**Choosing the biaxial strain in the (001) plane that gives Al6CoPtRu4 (P4/mmm) a wanted strain normal to the plane**

The question is at which biaxial strain in the (001) plane the strain normal to the plane of Al6CoPtRu4 (P4/mmm) reaches 0.947 %, within 0.090 %. Calculations with PBEsol in VASP answer it. Runs can be carried out at -1, -0.5, +0.5 and +1 % and at no other settings.

We begin with a run at +0.5 %. This gives −0.423 %. The current value is too low. From physics, a crystal that is stretched in a plane usually gets thinner across it. The search therefore moves to −0.5 %. This run gives 0.442 %. By a linear estimate, the target lies at about −1.08 %. We take the nearest available setting, −1 %. The result is 0.892 %. That meets the target of 0.947 %. No further runs are needed.